# Finding the biaxial strain in the (001) plane that gives RuTeS (Cm) a chosen mean nearest-neighbour distance

Here we search for one setting. What biaxial strain in the (001) plane brings the mean nearest-neighbour distance of RuTeS (Cm) to 2.407 Å? We accept any result within 0.002 Å. The runs use VASP 6.6.1 with PBEsol. Runs are possible at -2, -1, 0, +1 and +2 %, and at no other setting.

We start at +2 %. The result is 2.418 Å. So far the value is too high. Since stretching a crystal usually moves its atoms apart, the search moves to 0 %. That run gives 2.402 Å. Fit a straight line to the last two points. The target falls at roughly +0.6 %. So we run at +1 %, the nearest setting. We get 2.410 Å. Here we must stop. The results for 0 % and +1 % bracket the target of 2.407 Å. Yet both miss the tolerance, and there is no setting between them. We report +1 % as the closest, with 2.410 Å. Linear interpolation puts the target near +0.6 %.